We want the pressure at which AlAgS2 (I-42d) has a band gap of 1.87 eV, to within 0.01 eV, and we find it with PBEsol calculations in GPAW. Results can be obtained for 0, 1, 2 and 3 GPa and nothing in between.

To begin with, a run at 0 GPa gives 1.79 eV. The opening run sat at one end of the range of settings, and its value was too low. With only one direction left to explore, we move to 2 GPa, which produces 1.87 eV. This is close enough to the target of 1.87 eV, and the search stops.